### The pressure that brings LuGaSn (Imma) to a chosen density of states near the Fermi level

The density of states near the Fermi level of LuGaSn (Imma) should come to 0.455 states/eV per atom, within 0.004 states/eV per atom. The question is which pressure achieves this, and PBEsol+D3(BJ) calculations in VASP settle it. The crystal structures were relaxed beforehand with PBE. Runs were possible at a fixed set of values, namely 0, 1.5, 3 and 4.5 GPa.

The first run, at 0 GPa, gives 0.522 states/eV per atom.

The first result, from an end of the range, was too high. All remaining settings lie on one side of it. The next choice is 1.5 GPa. That run returns 0.508 states/eV per atom.

The step helped, but it fell short. We go further, to 3 GPa. There the value is 0.458 states/eV per atom.

That is within the tolerance, so the search ends here.